Calculations with LDA in PySCF were used to find the biaxial strain in the (0001) plane at which WMoS4 (P-3m1) has a minimum direct gap of 1.408 eV, within 0.009 eV. Before these calculations, the structures were relaxed with PBE+D3(BJ). The settings at which runs are possible are limited to -0.5, 0, +0.5 and +1 %.

First, a run at 0 % was made, giving 1.466 eV. Too high a value was obtained, and one run does not show which way to go. A second run at +1 % gave 1.351 eV. The last two runs, joined by a straight line, reach the target at about +0.50 %. The run at +0.5 %, the nearest available setting, gave 1.408 eV. This agrees with the target of 1.408 eV within the tolerance. In total, three runs were made.

Below, each of the runs is listed in the order in which it was done.

```json
[
  {"strain (%)": 0, "minimum direct gap (eV)": 1.466},
  {"strain (%)": 1, "minimum direct gap (eV)": 1.351},
  {"strain (%)": 0.5, "minimum direct gap (eV)": 1.408}
]
```